# Selecting from crystals that contain palladium by Young's modulus

SevenNet-l3i5 calculations in SevenNet, one candidate at a time, are used to find which of 9 crystals that contain palladium has a Young's modulus of 157.0 GPa to within 5.0 GPa. Earlier calculations give the formation energy of each candidate:

| candidate | structure | formation energy (eV/atom) |
|---|---|---|
| Au3Pd3Sn2 | Pmm2 | −0.280 |
| Cu5PdSn2 | Pmm2 | −0.107 |
| BaPd2AsP | P4mm | −0.820 |
| MnPd9Pt2 | P-3m1 | −0.089 |
| MnCoNi3Pd3 | Pmm2 | −0.040 |
| Ga2Pd3Sn2 | Cm | −0.465 |
| VNi2Pd3Si3 | Amm2 | −0.545 |
| PdPtTe4 | C2/m | −0.386 |
| La9Pd2Pt4 | P1 | −0.892 |

For crystals that contain palladium, earlier results link formation energy and Young's modulus: where the formation energy is higher, the Young's modulus is mostly higher as well. This sets the order of the search.

First candidate: VNi2Pd3Si3, Young's modulus 114.9 GPa. Too low. Au3Pd3Sn2, whose formation energy is −0.280 eV/atom, is higher in formation energy and gives 39.0 GPa. The rule of thumb fails for Au3Pd3Sn2: its result moved away from the target. So formation energy is not the only factor. The search goes on. To bring the value up, MnPd9Pt2 is chosen for its higher formation energy (−0.089 eV/atom). Result: 159.7 GPa. The result is close enough to 157.0 GPa, and the search ends with this crystal.